This entry follows a search through 10 crystals that contain tin for a band gap of 1.81 eV, within 0.07 eV. Each candidate is calculated in turn with LDA, using Quantum ESPRESSO. Earlier calculations have already provided the volume per atom for all candidates. They are:

```json
[
  {"candidate": "Ti2GeSnC2", "structure": "P3m1", "volume per atom (Å³)": 16.0},
  {"candidate": "SnPbO3", "structure": "cubic perovskite", "volume per atom (Å³)": 13.2},
  {"candidate": "SiGeSn2", "structure": "Pmm2", "volume per atom (Å³)": 26.9},
  {"candidate": "HfSiSnC", "structure": "P3m1", "volume per atom (Å³)": 17.2},
  {"candidate": "SnO2", "structure": "P4_2/nmc", "volume per atom (Å³)": 11.1},
  {"candidate": "Ca2TiSnO6", "structure": "P4/mmm", "volume per atom (Å³)": 11.9},
  {"candidate": "ZrPdSn", "structure": "half-Heusler", "volume per atom (Å³)": 20.4},
  {"candidate": "Ba4SrSn5O15", "structure": "P4/mmm", "volume per atom (Å³)": 13.5},
  {"candidate": "Ge2SnC", "structure": "P-4m2", "volume per atom (Å³)": 18.7},
  {"candidate": "Ag3Sn", "structure": "P-6m2", "volume per atom (Å³)": 17.9}
]
```

Among crystals that contain tin, a larger volume per atom has mostly gone with a smaller band gap in earlier results, and the search uses that as a guide.

We start with SnPbO3, which gives 1.64 eV.

That is too low, so next comes a crystal with a smaller volume per atom: Ca2TiSnO6, at 11.9 Å³. It gives 1.81 eV.

That matches the target of 1.81 eV, so the search ends here.